### ScGe2SbS5 (single layer): finding the biaxial strain in its plane for a given mean nearest-neighbour distance

The task is to find the biaxial strain in its plane at which ScGe2SbS5 (single layer) has a mean nearest-neighbour distance of 2.651 Å, within 0.001 Å. The runs use PBE in GPAW. The calculations can be done at 0, +0.5, +1 and +1.5 % and at no other setting.

The first run is at 0 %. It gives 2.646 Å. Because stretching a crystal usually moves its atoms apart and the current value is too low, the next setting to try is +1 %. This yields 2.656 Å. By a linear estimate the target lies near +0.50 %. The nearest setting available is +0.5 %. Result: 2.651 Å. That meets the tolerance, and the search stops after three runs.